# Worked exercise: searching films that contain lead for a given ionisation energy

Problem: among 12 films that contain lead, find one with an ionisation energy within 0.1 eV of 4.9 eV. Method: LDA, in VASP, calculating one candidate after another. A relaxation with PBEsol preceded these calculations and provided the crystal structures. For each candidate, the band gap is available from earlier calculations, as listed here.

| candidate | crystal structure | film | band gap (eV) |
|---|---|---|---|
| Pb5TeSe2S2(100) | I4mm | 8.6 Å | 0.69 |
| PbClF(100) | P4/nmm | 8.1 Å | 3.69 |
| CdPbF4(001) | – | 8 Å, Cd at the surface | 3.53 |
| SnPbF4(001) | – | 8 Å, Sn at the surface | 3.71 |
| Pb2SeS(11-20) | P3m1 | 8.4 Å | 0.70 |
| Pb3SeS2(010) | Immm | 6.0 Å | 1.29 |
| PbF2(010) | Pnma | 7.7 Å | 4.26 |
| Pb5SeS4(010) | Immm | 5.9 Å | 1.30 |
| CaPbS2(11-20) | R-3m | 4.1 Å | 2.52 |
| GeSnPbC(11-20) | P3m1 | 4.0 Å | 0.42 |
| GePbSeS(110) | Pmn2_1 | 7.6 Å | 0.60 |
| PbI2(001) | rutile | 4.7 Å | 2.46 |

Earlier calculations on films that contain lead show that the ionisation energy mostly increases with the band gap. This rule, which we apply only to films that contain lead, guides the choice. Our first choice is PbF2(010), which gives 6.9 eV. Too high. We therefore choose Pb5SeS4(010), whose band gap is smaller (1.30 eV), and find 4.5 eV. Too low. We therefore choose PbI2(001), whose band gap is larger (2.46 eV), and find 6.3 eV. Let us take stock. The rule behind the search, applied to the results we have, says the wanted crystal should have a band gap from 1.30 eV to 2.46 eV. Checking the untried candidates shows that none has a value there. The search therefore finishes without a match, and the closest result is still Pb5SeS4(010)'s, at 4.5 eV.